## Finding the pressure that gives MgCu4Sn (F-43m) a target density

For MgCu4Sn (F-43m), we look for the pressure at which the density comes to 7.92 g/cm³ within 0.05 g/cm³. All runs use PBE and are done in VASP 6.6.1. Runs can be done at 0, 4, 8 and 16 GPa, but not at any setting in between or beyond.

The first run, at 0 GPa, gives 7.41 g/cm³. So far the value is too low. Since pressure raises the density, the next setting to try is 8 GPa, which gives 7.93 g/cm³. This result is close enough, so no further runs are needed. Between the runs, an interpolated estimate for exactly 7.92 g/cm³ is about 7.85 GPa.